For SiGeN2O (Cc), the aim is a density of 3.88 g/cm³, within 0.01 g/cm³, by adjusting the pressure. Each run is calculated with PBE in GPAW 26.7.0. No settings other than 0, 2, 4 and 6 GPa were accessible to the calculations.

A first calculation at 0 GPa gives 3.62 g/cm³. The result is too low, and because pressure raises the density, the search moves to 2 GPa, where the value is 3.70 g/cm³. Drawn through the last two runs, a straight line meets the target at about 6.5 GPa. The next run is at 6 GPa, the nearest setting, and gives 3.87 g/cm³. The search thus ends after three runs, the target of 3.88 g/cm³ being met within the tolerance.